### Searching among crystals of space group R3m that contain oxygen for a crystal with a set band gap

Which of 11 crystals of space group R3m that contain oxygen has a band gap of 3.3 eV, within 0.1 eV? I calculate the band gap with r2SCAN in the unnamed plane-wave code, one candidate at a time. From earlier calculations I already have the formation energy for every candidate:

| candidate | formation energy (eV/atom) |
|---|---|
| RbKNb2O6 | -2.7371 |
| BaSrTi2O6 | -3.4259 |
| ZnGaTlO4 | -1.4777 |
| NaMoSO | -1.2399 |
| CaTiO3 | -3.3910 |
| CsKNb2O6 | -2.6436 |
| TiSiO4 | -3.0812 |
| Sc3ZnGaCdO8 | -2.8193 |
| CuAg3SO | -0.1997 |
| HgSiSnO | -0.1630 |
| BaTi2PbO6 | -2.9732 |

The choice follows what earlier results show for crystals of space group R3m that contain oxygen, namely that the band gap tends to fall as the formation energy rises.

The first candidate is CuAg3SO, with a band gap of 0.9 eV.

The result is below the target. Next is CsKNb2O6, with a lower formation energy of -2.6436 eV/atom, which gives 3.2 eV.

This crystal meets the target, and I end the search.